At what pressure does the lattice parameter a of InSiPb (P6_3/mmc) come to 5.083 Å, give or take 0.002 Å? This search answers the question with PBEsol calculations run in the unnamed plane-wave code. Runs are available at 0, 0.5, 1 and 1.5 GPa and at no other settings.

The search opens with a run at 0.5 GPa, which gives 5.107 Å.

The value obtained so far is too high. Since pressure usually shortens the lattice parameters, the next run uses 1.5 GPa, which gives 5.083 Å.

With this result inside the tolerance, we stop after two runs.